### A scan over the strain along [001] under uniaxial stress to reach a wanted transverse strain for HfO2 (P4_2/nmc)

Using Quantum ESPRESSO 7.5 with PBEsol, we search for the strain along [001] under uniaxial stress at which HfO2 (P4_2/nmc) has a transverse strain of -0.231 %, to within 0.030 %. Runs can be done at -2.4, -1.2, +1.2 and +2.4 %, but not at any setting in between or beyond.

Our starting point is -2.4 %, which gives 0.283 %. The current result is too high. Given that a crystal that is stretched in one direction usually shrinks across it, the setting +1.2 % is the sensible next step, and it yields -0.127 %. A straight line through the last two runs reaches the target at about +2.1 %. The nearest available setting is +2.4 %, which gives -0.245 %. This result is close enough, so no further runs are needed.